## Which of the crystals of space group R3m has the wanted elastic constant C44

We seek, among 8 crystals of space group R3m, a crystal whose elastic constant C44 is 52.0 GPa, to within 2.0 GPa. Candidates are calculated one after another with MACE-MPA-0 in MACE. Previous calculations supply the mean nearest-neighbour distance for all candidates. They are listed below.

| candidate | mean nearest-neighbour distance (Å) |
|---|---|
| In8As4P3N | 2.4952 |
| Ga4InP5 | 2.4004 |
| Zr4HfCN4 | 2.2849 |
| AlNi2AuSb2 | 2.5691 |
| Ga4SiPb | 2.7285 |
| Al2In5As5P2 | 2.5622 |
| ScTlTeSe | 2.9508 |
| GeSn9 | 2.7939 |

Among crystals of space group R3m, a larger mean nearest-neighbour distance has in earlier results mostly gone together with a lower elastic constant C44. The search draws on this tendency.

For Ga4SiPb, the first candidate, the calculation yields 13.7 GPa. The value lies below the target. A smaller mean nearest-neighbour distance is called for, and Al2In5As5P2, at 2.5622 Å, gives 21.4 GPa. The next candidate, Ga4InP5, has a smaller mean nearest-neighbour distance of 2.4004 Å, since the last result was too low. It gives 34.8 GPa. Too low a result points to a crystal with a smaller mean nearest-neighbour distance. The choice is Zr4HfCN4, with 2.2849 Å. It yields 165.8 GPa. After four runs, the search has not found the wanted crystal. The results and the guiding rule place its mean nearest-neighbour distance between 2.2849 Å and 2.4004 Å, with 52.0 GPa as the aim. No untried candidate falls in this interval. The nearest value came from Ga4InP5, with 34.8 GPa.